### Finding a target bulk modulus among crystals of space group Pmm2

Calculations with PBEsol in the unnamed plane-wave code, done one candidate at a time, were used to find which of 8 crystals of space group Pmm2 has a bulk modulus of 197.5 GPa, within 1.0 GPa. Earlier calculations give the following mean nearest-neighbour distances for the candidates:

| candidate | mean nearest-neighbour distance (Å) |
|---|---|
| TiTaMo2Si4 | 2.55 |
| TiTaV2Si4 | 2.54 |
| In2SbAs | 2.69 |
| TiTaW2Si4 | 2.56 |
| Ti3WSi4 | 2.61 |
| Ti3NbSi4 | 2.65 |
| Ti3MoSi4 | 2.60 |
| Ti3TaSi4 | 2.65 |

In crystals of space group Pmm2, the mean nearest-neighbour distance and bulk modulus have mostly moved in opposite directions in earlier results: a larger mean nearest-neighbour distance, a lower bulk modulus. That is used to pick the next candidate.

1. First candidate: Ti3MoSi4, with a bulk modulus of 159.6 GPa.
2. The result is too low. TiTaW2Si4, whose mean nearest-neighbour distance is 2.56 Å and so smaller, gives 197.6 GPa.

This crystal meets the target within the tolerance. Total: two runs.